### Determination of the strain along [1-100] under uniaxial stress yielding a specified minimum direct gap for Li2ZnCdP2 (R3m)

The question is at which strain along [1-100] under uniaxial stress the minimum direct gap of Li2ZnCdP2 (R3m) comes to 0.758 eV, within 0.005 eV. It was answered by calculations with PBEsol using GPAW 26.7.0. Relaxation of the crystal structures had been carried out with PBE before these calculations. No settings other than -4.5, -3, -1.5 and 0 % can be used in the calculations.

At 0 %, the first calculation yielded 0.778 eV.

Since the first run, at the outermost setting, gave too high a value, only one direction was left open. Accordingly, −3 % was examined next, and 0.726 eV was obtained.

A linear estimate from the last two runs places the target near −1.2 %. The run was made at −1.5 %, the closest setting available, and gave 0.756 eV.

This lies within the tolerance, and the search was ended after three runs.